The formation energy of crystals with the cubic perovskite structure and the search for a wanted value

Among 12 crystals with the cubic perovskite structure, we look for one whose formation energy comes to -0.7491 eV/atom within 0.0700 eV/atom, calculating the formation energy with PET-OMat-S in UPET for one candidate after another.

For each of the candidates, the mean nearest-neighbour distance has been determined in previous calculations. The values are as follows.

| candidate | mean nearest-neighbour distance (Å) |
|---|---|
| FeBiTe3 | 2.771 |
| LaFeTe3 | 2.813 |
| KVH3 | 2.124 |
| RbGeBr3 | 3.021 |
| CsCuCl3 | 2.695 |
| CsCaBr3 | 3.125 |
| KNbH3 | 2.196 |
| CsPbCl3 | 3.105 |
| CsPbBr3 | 3.252 |
| BaCuH3 | 2.131 |
| YFeS3 | 2.443 |
| CsPbI3 | 3.462 |

Earlier results for crystals with the cubic perovskite structure show that those with a larger mean nearest-neighbour distance mostly have a lower formation energy. This guides the choice among the candidates. For the first candidate, CsPbCl3, the formation energy is found to be -1.6986 eV/atom. Being too low, this points towards a smaller mean nearest-neighbour distance. The candidate YFeS3, with a mean nearest-neighbour distance of 2.443 Å, gives -0.7582 eV/atom. That agrees with -0.7491 eV/atom within the tolerance, so this crystal is the one we were looking for.